For BiSe (P-3m1), a mean nearest-neighbour distance of 2.9173 Å is targeted, with a tolerance of 0.0009 Å. The biaxial strain in the (0001) plane is varied, and each setting is calculated with PBE+D3(BJ) in VASP 6.6.1. Runs could be carried out at -2.4, -1.6, -0.8 and 0 % and at no other setting.

The search begins at -1.6 %, which gives 2.9233 Å. The value obtained so far was too high. It is known that stretching a crystal usually moves its atoms apart. The next run therefore used -2.4 %, on the side this points to. It gave 2.9178 Å. This value is within the tolerance. The search ends after two runs.